Task: find the pressure at which Kr (fcc) has a refractive index at 193 nm of 1.719 (tolerance 0.006). Calculations are run with r2SCAN+D3(BJ) (shifted to the HISS gap) in VASP 6.6.1. Runs are possible only at the following settings: 0, 2, 4, 6 and 8 GPa.

Starting at 8 GPa, a value of 1.734 is found. 6 GPa was chosen next, because the first run, made at one end of the range, had given a value that was too high and left settings on only one side. It gave 1.702. No setting meets the tolerance. The target of 1.719 lies between the results for 6 GPa and 8 GPa, which are neighbouring settings, but neither result is close enough. The closest is 8 GPa, with 1.734. A straight line between the two results reaches the target at about 7.1 GPa.